Calculations with PET-MAD-S 1.6 in UPET 0.3.1 are run on 9 crystals of three elements in turn. The aim is a density of 4.29 g/cm³. The tolerance is 0.30 g/cm³.

The search uses the known mean atomic mass of each candidate, given below.

| candidate | structure | mean atomic mass (u) |
|---|---|---|
| CdCuGe | Ima2 | 82.86 |
| AlIn2N3 | P-3m1 | 49.77 |
| Li2BrCl | R-3m | 32.31 |
| In2CS | R-3m | 68.43 |
| HfPdSi | Pnma | 104.33 |
| Hf3Si4N7 | Immm | 53.28 |
| Si4SnC5 | I-4m2 | 29.11 |
| Hf4CN2 | I4/mmm | 107.71 |
| LiY6Al | P-6m2 | 70.92 |

Among crystals of three elements, a higher mean atomic mass mostly goes with a higher density. The search uses this to choose the next candidate.

HfPdSi is calculated first. It gives 10.81 g/cm³.

This result is too high. The next candidate therefore has a lower mean atomic mass. It is AlIn2N3, with a mean atomic mass of 49.77 u. Its result is 7.43 g/cm³.

The value is too high. Si4SnC5 is calculated next, because its mean atomic mass of 29.11 u is lower. The result is 4.25 g/cm³.

This crystal meets the tolerance. The search among candidates is complete.